Search for the biaxial strain in the (001) plane that brings the mean nearest-neighbour distance of AlP (zinc blende) to 2.371 Å, within 0.002 Å. The values are calculated with PBE in ABINIT 10.8.3. Runs can be made only at -4.5, -3, -1.5 and 0 %. Settings in between cannot be run.

At 0 %, the first run gives 2.385 Å.

Because stretching a crystal usually moves its atoms apart and the current value is too high, the next setting to try is −1.5 %. This yields 2.372 Å.

The result is close enough to the target 2.371 Å. No further run is needed.